### Finding a crystal with a given minimum direct gap among crystals of two elements

The question was which of 10 crystals of two elements has a minimum direct gap of 1.4 eV, within 0.1 eV. The minimum direct gap was calculated with RPBE in SIESTA, for one candidate at a time. The volume per atom of each candidate is known from earlier calculations and is listed below.

```
candidate    structure  volume per atom (Å³)
MgO          rock salt                  10.1
SiC             P6_3mc                  10.7
SiGe              C2/c                  22.9
CdTe          wurtzite                  37.3
ZrO2          P4_2/mnm                  13.3
ZrO2          P4_2/nmc                  11.9
SnC        zinc blende                  17.1
ZnSe       zinc blende                  24.5
SiGe       zinc blende                  22.8
YN           rock salt                  15.1
```

The candidates were chosen with the help of earlier results for crystals of two elements, in which a larger volume per atom mostly goes together with a smaller minimum direct gap.

1. For ZrO2 (P4_2/mnm), the first candidate, the minimum direct gap came out as 3.5 eV.
2. To bring the result down, ZnSe was taken next, as its volume per atom of 24.5 Å³ is larger. It gave 1.4 eV.

This agrees with the target of 1.4 eV within the tolerance, and the search was concluded with this crystal. In total, two runs were made.